For Al4GaInN6 (P3m1), we vary the biaxial strain in the (0001) plane and calculate the band gap with PBE in CP2K 2026.2 until it meets 1.58 eV, within 0.01 eV. Before these calculations, we relax all crystal structures with PBEsol. Our setup supports runs at -0.75, 0, +0.75 and +1.5 % only.

A first run at 0 % returns 1.53 eV.
The first result falls short of the target, but one point does not fix the direction. A run at -0.75 % gives 1.48 eV.
A straight line through the last two runs reaches the target at about +0.75 %. The nearest available setting is +0.75 %, which gives 1.58 eV.
This lies within the tolerance of the target, so the search ends here.